Calculations with HSE06@PBE in GPAW, one candidate at a time, are used to find which of 11 crystals that contain aluminium has a minimum direct gap of 1.82 eV, allowing 0.09 eV. The crystal structures used here had previously been brought to equilibrium with PBE+D3(BJ). The table below lists the mean atomic mass of each candidate, which is already known.

\begin{tabular}{lr}
\hline
candidate & mean atomic mass (u) \\
\hline
AlGaIn2Te2Se2 (Pm) & 92 \\
Al4Te2SeS (Cm) & 59 \\
Al2S3 (P-3m1) & 30 \\
AlGa4In3Se8 (P3m1) & 80 \\
AlB3PN3 (P3m1) & 17 \\
AlBN2 (R3) & 16 \\
Al2B2PN3 (Pmm2) & 19 \\
Al2HgSiO6 (P-3m1) & 38 \\
AlGa4In3S8 (P3m1) & 57 \\
AlOF (Pmmn) & 21 \\
AlPTe2S2 (C2) & 63 \\
\hline
\end{tabular}

For crystals that contain aluminium, previous calculations show that those with a higher mean atomic mass usually have a smaller minimum direct gap, and the search makes use of this trend.

The calculation begins with AlBN2 and returns 3.45 eV. Being too high, the result points towards a higher mean atomic mass, so Al2HgSiO6 is tried next. Its mean atomic mass is 38 u, and it yields 1.83 eV. That falls inside the tolerance, so this is the crystal the search set out to find.